For SrSe (rock salt), runs with r2SCAN+D3(BJ) in VASP search for the share of Se replaced by S that brings the lattice parameter a to 6.01 Å, within 0.01 Å. Sampling is restricted to 0, 25, 50, 75 and 100 %, with nothing in between.

The search begins at 0 %, with a result of 6.24 Å. Starting from an extreme setting gave a value that was too high. That leaves settings on one side only, and 50 % comes next, with a result of 6.13 Å. Still short of the target, so the search continues to 75 %: 6.07 Å. Moving further in the same direction, a run at 100 % yields 6.01 Å. This falls within the tolerance, so the search for 6.01 Å ends with four runs.